At which share of Tl replaced by Ga does the mean nearest-neighbour distance of LaMgTl (P-62m) reach 3.0334 Å, within 0.0060 Å? Calculations with PBE in the unnamed code answer the question. Calculations are available only at 0, 33.3, 66.7 and 100 %.

Starting at 0 %, the result is 3.1542 Å. The search began at the end of the range of settings, where the result came out too high. This leaves settings on one side only. With 33.3 % the calculation gives 3.0828 Å. On a straight line through the last two runs, the target falls at roughly 56 %. The next run is therefore at 66.7 %, which gives 3.0653 Å. The last step went the right way but not far enough, so the next run is at 100 %, further on. It gives 3.0325 Å. This meets the target of 3.0334 Å within the tolerance, which ends the search. An interpolation between runs places exactly 3.0334 Å at about 99.1 %.

The table below lists all of these runs in the order in which they were made.

```
share replaced (%)  mean nearest-neighbour distance (Å)
0                                                3.1542
33.3                                             3.0828
66.7                                             3.0653
100                                              3.0325
```